**Screening of silicon-doped crystals for substitution energy**

This memo describes a search among 13 silicon-doped crystals for one with a substitution energy of 3.452 eV, within 0.200 eV. Candidates are calculated one by one with MACE-MPA-0+D3(BJ) in MACE.

The candidates and their change in volume per atom, as obtained in earlier calculations, are listed in the table below.

```
candidate     crystal structure                      defect  change in volume (%)
AlGaIn2O6                    Cm  Si-doped, cell of 30 atoms                  −0.8
GeS2                   P4_2/nmc  Si-doped, cell of 24 atoms                  −0.6
AlGa4InAs2P4                 Cm  Si-doped, cell of 36 atoms                   0.6
Al2Ga2P3N                    C2  Si-doped, cell of 32 atoms                   4.3
AlIn3O6                      R3  Si-doped, cell of 40 atoms                  −0.7
Ca2NCl                     R-3m  Si-doped, cell of 28 atoms                   5.9
Ga6AsN5                    P31m  Si-doped, cell of 36 atoms                  −0.9
Ga3InSe4                   P3m1  Si-doped, cell of 32 atoms                  −1.9
CuSbS2                     Pnma  Si-doped, cell of 32 atoms                   0.2
WS2                    P6_3/mmc  Si-doped, cell of 24 atoms                   1.3
Al2GaIn2As5                 R3m  Si-doped, cell of 30 atoms                   0.0
Ga4Te3S                      Cm  Si-doped, cell of 32 atoms                  −0.3
InSb                zinc blende  Si-doped, cell of 32 atoms                  −1.4
```

Among silicon-doped crystals, a larger change in volume per atom has in earlier results mostly gone with a higher substitution energy. The choice of candidates is guided accordingly.

The initial candidate is Si-doped Ga4Te3S, which gives 0.742 eV. With the result too low, a candidate with a larger change in volume per atom is selected, namely Si-doped WS2 at 1.3 %. It yields 2.868 eV. The result lies below the target, so Si-doped Al2Ga2P3N is taken next because of its larger change in volume per atom of 4.3 %. It gives 2.745 eV. The result for Si-doped Al2Ga2P3N moved away from the target, contrary to the rule of thumb. This indicates that the change in volume per atom is not the sole factor. The search continues. Since the result falls short of the target, the next candidate should have a larger change in volume per atom. This is Si-doped Ca2NCl (5.9 %), which gives 3.540 eV. The crystal sought has thus been found after four runs.